Which of 15 crystals that contain oxygen has a volume per atom of 14.694 Å³, within 0.200 Å³? We calculate the volume per atom one candidate at a time with PET-OMat-S in UPET.

Known values of mean atomic mass for the candidates are as follows.

| candidate | mean atomic mass (u) |
|---|---|
| ScVO4 (I4_1/amd) | 26.6 |
| La2TiRuO6 (R-3) | 52.3 |
| ScBiO3 (P3m1) | 60.4 |
| Gd2O3 (P-3m1) | 72.5 |
| Li4Fe3CoO8 (R-3m) | 23.9 |
| CaMoO4 (I4_1/a) | 33.3 |
| Ca2TiNiO6 (P4/mmm) | 28.3 |
| Ca2LiRuO6 (I4/m) | 28.4 |
| ScAl2FeO6 (P-3m1) | 25.1 |
| Ba2CuB6O12 (R-3) | 28.3 |
| Li2TiSiO5 (P4/nmm) | 18.9 |
| K3TaBi2O9 (P4/mmm) | 57.3 |
| Ba2Ca2HgPd3O8 (P4/mmm) | 62.7 |
| KAlSiO4 (P6_3) | 22.6 |
| Li2TaSbO6 (R-3) | 41.3 |

For crystals that contain oxygen, a larger volume per atom has mostly been found together with a higher mean atomic mass, and the selection relies on this. First, Ca2LiRuO6 is calculated, yielding 11.349 Å³. This is too low, so a crystal with a higher mean atomic mass follows: K3TaBi2O9, with 57.3 u. It gives 14.752 Å³. After two runs, this crystal is identified as the one sought.